PBE calculations with VASP locate the share of Sc replaced by Y giving ScN (rock salt) a mean nearest-neighbour distance of 2.3090 Å (tolerance 0.0100 Å). The accessible settings are restricted to 0, 25, 50, 75 and 100 %.

The first run, at 50 %, gives 2.3611 Å. The result lies above the target. To find the direction, we calculate at 100 % and obtain 2.4522 Å. From a straight line through the last two points, the target lies near 21 %. The run at 25 %, closest to it, yields 2.3152 Å. The result lies within tolerance, so the search stops after three runs.